Among 14 crystals that contain carbon, one with a density of 9.2 g/cm³, within 0.3 g/cm³, was sought. Candidates were calculated one after another with PBE in GPAW. Known values of the mean atomic mass for the candidates were as follows.

| candidate | structure | mean atomic mass (u) |
|---|---|---|
| NbAlC2 | P4/mmm | 36.0 |
| LiC | Immm | 9.5 |
| SiC5N8 | I-4 | 14.3 |
| Ge5C | Imm2 | 62.5 |
| Hf2SiC | R-3m | 99.3 |
| TaNb3C2N2 | C2/m | 64.0 |
| Si3GeC2 | C222_1 | 30.2 |
| Si4Ge3C | P-43m | 42.8 |
| Nb7WCN5 | Amm2 | 65.4 |
| Hf3NbC4 | Pm-3m | 84.6 |
| CaGa2C2 | P2/m | 40.7 |
| ZrC | P6_3/mmc | 51.6 |
| Ta4GeC3 | P-43m | 104.1 |
| HfTiC2 | R-3m | 62.6 |

Earlier results for crystals that contain carbon showed that those with a higher mean atomic mass mostly had a higher density. This trend guided the choice of candidates.

The search began with NbAlC2, which gave 5.6 g/cm³. Since the value fell short of the target, TaNb3C2N2 was chosen for its higher mean atomic mass of 64.0 u. Its result was 9.6 g/cm³. The last two results, joined by a straight line, pointed to a mean atomic mass of about 61.2 u. Among the remaining crystals, Ge5C was closest at 62.5 u, giving 5.3 g/cm³. The result lay below the target. The next candidate, HfTiC2, had a higher mean atomic mass (62.6 u) and gave 9.1 g/cm³. It matched 9.2 g/cm³ within the tolerance, which identified it as the crystal looked for. The search took four runs.